Finding the share of S replaced by Te that gives CdS (zinc blende) a chosen mean nearest-neighbour distance

We want to know at which share of S replaced by Te the mean nearest-neighbour distance of CdS (zinc blende) reaches 2.583 Å, within 0.010 Å. We answer this with PET-OMAD-S+D3(BJ) calculations in UPET 0.3.1. Runs are available at 0, 25, 50, 75 and 100 % and at no other settings.

Starting at 75 %, we get a result of 2.623 Å. That is above the target. To learn which way to go we need a second point, and at 50 % the result is 2.586 Å. With this result inside the tolerance, we stop after two runs.